Setting the transverse strain of Hf2AgIrSn2 (R3m) by means of the strain along [1-100] under uniaxial stress

To find the strain along [1-100] under uniaxial stress that gives Hf2AgIrSn2 (R3m) a transverse strain of 0.50 % within 0.05 %, I ran a series of PET-OMat-S+D3(BJ) calculations with UPET 0.3.1. I could run the calculations only at the following settings: -1.6, -0.8, +0.8 and +1.6 %.

The starting point was +0.8 %, where the value came out as -0.24 %.

The last result was too low, and because a crystal that is stretched in one direction usually shrinks across it, the following run used -1.6 %. It returned 0.52 %. The result meets the target of 0.50 % within the tolerance, which ended the search after two runs.